From 12 films that contain sodium, find one with an ionisation energy of 4.72 eV, to within 0.10 eV. Candidates are calculated singly with PBE+D3(BJ) in VASP. The crystal structures were relaxed beforehand with another method, PBEsol.

Given data: the band gap of every candidate, taken from earlier calculations.

```
candidate	crystal structure	film	band gap (eV)
NaZnAs(100)	P4/nmm	10.3 Å	0.2
NaZnP(100)	P4/nmm	8.0 Å	0.7
NaBiS2(11-20)	R-3m	8.0 Å	1.8
KNaLi2Te2(110)	Pmma	7.0 Å	1.8
Na3AlP2(001)	Ibam	6.7 Å	1.0
Na3LiS4(11-20)	P-6m2	4.3 Å	1.7
NaLiAl2Se4(110)	C222_1	13.2 Å	2.4
Na3Ag2I5(110)	–	11 Å, Ag at the surface	1.8
Na2BrCl(110)	P4/mmm	5.8 Å	4.7
NaI(110)	–	11 Å, Na at the surface	3.2
Na3Ag2Cl5(010)	Immm	11.0 Å	2.2
Na3PS4(001)	I-43m	13.8 Å	2.4
```

Among films that contain sodium, a larger band gap has mostly gone with a higher ionisation energy in earlier results, so the search uses this as a guide.

Candidate one, NaI(110), has an ionisation energy of 5.54 eV. Above the target: a smaller band gap is needed, and Na3Ag2Cl5(010), at 2.2 eV, gives 5.14 eV. A straight line through the last two results puts the target at a band gap of about 1.2 eV. Of the crystals left, Na3AlP2(001) comes nearest (1.0 eV) and gives 4.00 eV. To bring the value up, NaBiS2(11-20) is taken next, since its band gap is larger (1.8 eV). The result is 4.74 eV. Result: NaBiS2(11-20) has the sought value, 4.74 eV, found after four runs.